## Biaxial strain in the (001) plane and the maximum atomic spin moment of Fe5Co2 (Fmmm)

Problem: determine the biaxial strain in the (001) plane that gives Fe5Co2 (Fmmm) a maximum atomic spin moment of 2.641 μB ± 0.005 μB. Method: PBE, as run in VASP. Runs can be carried out at -2.4, -1.2, 0, +1.2 and +2.4 %, and at no other setting.

The first run, at -2.4 %, gives 2.565 μB. Since the first run sat at the end of the available range and fell short of the target, the remaining candidates all lie on one side. -1.2 % is taken next and yields 2.605 μB. The last two results, joined by a straight line, meet the target at about -0.1 %. At 0 %, the available setting closest to this, the result is 2.623 μB. A linear estimate gives about +1.2 %. The next run uses the nearest available setting, +1.2 %, and yields 2.640 μB. This is within the tolerance, so the search ends.